Tuning the volume per atom of HfWN2 (P-6m2) by strain along [1-100] under uniaxial stress

This memo records a search for the strain along [1-100] under uniaxial stress at which HfWN2 (P-6m2) reaches a volume per atom of 11.25 Å³, give or take 0.01 Å³. All runs use PET-OMat-S in UPET 0.3.1. I can run the calculation at -3, -1.5, 0, +1.5 and +3 % and at no other setting.

A first calculation at 0 % yields 11.14 Å³. It is known that stretching a crystal usually gives it more volume. The value I have is too low, so I stepped to +3 % on the appropriate side and obtained 11.25 Å³. That meets the target within tolerance. I ended the search after two runs.